The target is an ionisation energy of 6.063 eV (within 0.010 eV) for Na3AsS4 (P-42_1c). Calculations with rev-vdW-DF2 in CP2K 2026.2 locate the required thickness of a film with (001) faces. Before the present calculations, each structure was relaxed with PBE. We considered exclusively the values 7.2, 10.8, 14.4 and 18 Å.

The first run, at 18 Å, gives 6.038 eV.

Starting from the outermost setting produced a result that was too low. This leaves one side of the range, and 14.4 Å is tried next, giving 6.064 eV.

Agreement with the target of 6.063 eV is within the tolerance, which concludes the search after two runs.